Using PBE+D3(BJ) in SIESTA 5.4.2, we work through 10 crystals of three elements, one at a time, in search of an effective electron mass of 0.57 mₑ within 0.01 mₑ.

Earlier calculations give the minimum direct gap of each candidate, as the following table lists.

```
candidate	minimum direct gap (eV)
In2SeS (R3m)	0.41
Li2CuBr3 (P-3m1)	2.41
RbK5Br6 (C2/m)	4.51
Si3Ge3N8 (R3)	2.95
SiSnC2 (P6_3mc)	2.41
AlInP2 (P-4m2)	1.83
CaAlF5 (C2/c)	7.12
MgCdTe2 (P3m1)	1.48
MgZnO2 (P-4m2)	2.03
AlIn7P8 (P-42m)	0.98
```

Earlier results for crystals of three elements show that those with a larger minimum direct gap mostly have a larger effective electron mass. This guides the choice of candidates.

1. We calculate AlInP2 first and obtain 0.31 mₑ.
2. The value falls short of the target, so we move to RbK5Br6, whose minimum direct gap of 4.51 eV is larger. It gives 0.37 mₑ.
3. This is too low, so we turn to a crystal with a larger minimum direct gap: CaAlF5, with 7.12 eV, which gives 0.57 mₑ.

The result matches the target within the tolerance, which identifies this crystal as the one sought.